For Ni3Cu4 (I4/mmm), the mean nearest-neighbour distance should reach 2.448 Å, give or take 0.003 Å. The setting varied is the pressure, and each run uses MACE-MPA-0 in MACE. Runs are available only at the following settings: 0, 4, 8, 12 and 16 GPa.

The search starts at 4 GPa, which gives 2.491 Å.

At this point the value is too high. We know that pressure usually brings the atoms closer together. Following that, the next choice is 12 GPa, and the result is 2.461 Å.

A linear estimate based on the last two runs suggests 15.5 GPa. Since 16 GPa is the nearest setting available, that is where the next run goes. It gives 2.448 Å.

That falls within the tolerance, which completes the search in three runs.